For Rb3Ge3I6Br2Cl (Cm), the volume per atom depends on the biaxial strain in the (001) plane. The search seeks a volume per atom of 38.7 Å³, within 0.1 Å³. The calculations use MACE with MACE-MPA-0+D3(BJ). The possible settings are -1.5, -0.75, 0, +0.75 and +1.5 %. Values between them were not calculated.

At 0 %, the first result is 39.0 Å³.

So far the value was too high. The search moved to -0.75 % because stretching a crystal usually gives it more volume. This run gave 38.7 Å³. The value is within the tolerance of the target, so the search stopped.